Here the question is which of 13 crystals that contain nitrogen reaches a density of 3.533 g/cm³, within 0.400 g/cm³. We answer it by calculating one candidate after another with optB88-vdW in CP2K. Each candidate's mean atomic mass is known in advance, as the following table shows.

| candidate | structure | mean atomic mass (u) |
|---|---|---|
| ZrHfN2 | P-6m2 | 74 |
| Ta2CN | P-6m2 | 97 |
| TaWCN | P-6m2 | 98 |
| LuN | rock salt | 94 |
| AlAsN2 | P3m1 | 32 |
| HfWCN | P4/mmm | 97 |
| AlInSb2N4 | P3m1 | 55 |
| GaInN2 | P3m1 | 53 |
| TaMoN2 | P-6m2 | 76 |
| MoN | P6_3mc | 55 |
| YN | rock salt | 51 |
| BaCSNCl | P2_1/m | 46 |
| Ta2NbN3 | P-6 | 83 |

For crystals that contain nitrogen, earlier results link a higher mean atomic mass to a higher density in most cases, and the search relies on this link.

We begin with TaMoN2 and obtain 11.901 g/cm³. Since the value is too high, the search moves to AlAsN2, whose mean atomic mass is lower at 32 u. Its result is 3.814 g/cm³. This matches the target of 3.533 g/cm³, and the search stops after two runs.